# Screening crystals of four elements for a target volume per atom

The question is which of 12 crystals of four elements has a volume per atom of 29.00 Å³, within 0.70 Å³. The volume per atom is calculated for one candidate at a time with MACE-MPA-0+D3(BJ) in MACE 0.3.16. Already known for all candidates, the mean atomic mass is listed below.

| candidate | structure | mean atomic mass (u) |
|---|---|---|
| AlInAg2O4 | P-6m2 | 52.69 |
| Mn2CuAsSe4 | Cm | 70.53 |
| Sb2AsBr2Cl | Pmn2_1 | 85.62 |
| Cs2InAgCl6 | Fm-3m | 70.12 |
| LuNbSi2O8 | I-4m2 | 37.67 |
| SiGeSn2O8 | I-4 | 38.84 |
| Sc2AlBiO6 | P-6m2 | 42.19 |
| Mg4TiSiO8 | F-43m | 21.51 |
| GaIn7As2P6 | Pm | 75.57 |
| AlInCu2O4 | P-3m1 | 41.61 |
| BaSr2Zr3O9 | P4/mmm | 48.68 |
| Zn2Cd2TeSe3 | Fmm2 | 90.01 |

Earlier results for crystals of four elements show that those with a higher mean atomic mass mostly have a larger volume per atom, and this guides the choice.

The first candidate is AlInAg2O4, with a volume per atom of 12.97 Å³. Since the result is below the target, the next candidate has a higher mean atomic mass. The choice is Sb2AsBr2Cl (85.62 u), which gives 28.65 Å³. Here the search stops, since this crystal meets the target within the tolerance.